The question here is which pressure gives Ru (hcp) a lattice parameter a of 2.661 Å, within 0.001 Å. It is answered by a series of LDA calculations in SIESTA 5.4.2. Calculations are available only at the settings 0, 2.5, 5, 7.5 and 10 GPa.

The search begins at 0 GPa, where the result is 2.681 Å. At this stage the value was too high. It is known that pressure usually shortens the lattice parameters. The search therefore turned to 5 GPa, and the result was 2.669 Å. The last two results, joined by a straight line, point to about 8.3 GPa. Since the nearest available setting is 7.5 GPa, the next run is made there. It gives 2.663 Å. The last step went in the right direction but not far enough, so the next run is made further on, at 10 GPa. It gives 2.657 Å. The search ends without a suitable setting. The target of 2.661 Å falls between the results for the neighbouring settings 7.5 GPa and 10 GPa, yet both lie outside the tolerance. The nearest result is that of 7.5 GPa, at 2.663 Å, and linear interpolation places the target at about 8.3 GPa.